We look for an elastic constant C11 of 29 GPa, within 2 GPa, among 11 crystals that contain bromine. Each candidate is calculated separately. The method is SevenNet-l3i5, the program SevenNet 0.13.0. The table shows the formation energy for each candidate. These values come from earlier calculations.

| candidate | formation energy (eV/atom) |
|---|---|
| Cs2CuPBr6 (P4/mmm) | −0.949 |
| Cs2TiI3Br3 (R3m) | −1.450 |
| Cs3LuBr6 (Fm-3m) | −1.935 |
| Cu2BrN (P-4m2) | 0.326 |
| Cs4NbAlBr12 (R-3m) | −1.483 |
| Cs2HgPBr6 (P4/mmm) | −0.976 |
| KPbBr3 (cubic perovskite) | −1.293 |
| Cs3HoBr6 (Fm-3m) | −1.940 |
| Mg4AsBr5 (P-62m) | −1.260 |
| RbPbBr3 (cubic perovskite) | −1.337 |
| CoHgAsBr (P3m1) | −0.039 |

Among crystals that contain bromine, a higher formation energy mostly goes with a higher elastic constant C11. Earlier results show this. It guides our choice.

1. The search begins with KPbBr3, which gives 44 GPa.
2. This is too high. So we pick a crystal with a lower formation energy: Cs3LuBr6, with −1.935 eV/atom. It gives 30 GPa.

This is the crystal we want. It took two runs to find it.